# Determining the biaxial strain in the (001) plane that yields a target density in ScAlO3 (C2/m)

This section seeks the biaxial strain in the (001) plane for which ScAlO3 (C2/m) attains a density of 3.60 g/cm³, allowing a deviation of 0.01 g/cm³. The density is calculated with PBEsol using VASP 6.6.1. Runs were possible at -1.6, -0.8, 0, +0.8 and +1.6 % only, and the discussion below is confined to these settings.

The search begins at 0 %, where the result is 3.55 g/cm³.

At -0.8 %, the calculation gives 3.59 g/cm³. This setting was selected because the preceding value was too low and because stretching a crystal usually lowers its density.

This is sufficiently close to the target value of 3.60 g/cm³, and the search ends here.